For InAgS2 (R-3m), the lattice parameter a is to be brought to 3.792 Å within 0.008 Å by choosing the pressure. Runs use r2SCAN in the unnamed code. Calculations are limited to 0, 4, 8 and 16 GPa.

First run at 16 GPa: the result is 3.630 Å.

The value so far is too low. Since pressure usually shortens the lattice parameters, the next setting is 4 GPa, on the side this points to. It gives 3.737 Å.

The last two runs, joined by a straight line, point to about -2.2 GPa. The run is made at 0 GPa, the nearest setting, and gives 3.787 Å.

That meets the target of 3.792 Å within the tolerance, so no further runs are needed.